# Worked exercise: searching crystals that contain oxygen for a given Debye temperature

Among 12 crystals that contain oxygen, one with a Debye temperature of 296 K, within 10 K, is to be found. Candidates are calculated one by one with optPBE-vdW in VASP. To guide the search, we use the mean atomic mass of each candidate, which is already available:

```
candidate                  mean atomic mass (u)
SrO (rock salt)                           51.81
BaO (rock salt)                           76.66
MgO (rock salt)                           20.15
TaNbBi2O8 (P2)                            68.32
CdO (rock salt)                           64.20
KLiTa2O6 (Fm-3m)                          50.39
ScIn2Cu3O6 (C2/m)                         46.77
BaSiO3 (cubic perovskite)                 42.68
CaO (rock salt)                           28.04
InCuO2 (R-3m)                             52.59
PbO (rock salt)                          111.60
Sc2InCu3O6 (C2/m)                         40.95
```

Earlier calculations on crystals that contain oxygen show that the Debye temperature mostly decreases as the mean atomic mass increases. This rule, which we apply only to crystals that contain oxygen, guides the choice.

For the first candidate, Sc2InCu3O6, we obtain a Debye temperature of 396 K. This is too high, so we turn to a crystal with a higher mean atomic mass: InCuO2, with 52.59 u. It gives 334 K. Drawing a straight line through the last two points, we expect the target near a mean atomic mass of 59.72 u. The closest remaining candidate is CdO, at 64.20 u, which yields 340 K. Contrary to the rule of thumb, CdO takes us further from the target. Other factors besides the mean atomic mass must play a role, and we carry on. We are above the target, so we move to TaNbBi2O8, with a higher mean atomic mass of 68.32 u. Its result is 342 K. The result for TaNbBi2O8 moved away from the target, against the rule of thumb. So the mean atomic mass is not all that counts, and we continue. We are above the target, so we move to BaO, with a higher mean atomic mass of 76.66 u. Its result is 297 K. Since this crystal meets the target, the search is finished after five runs.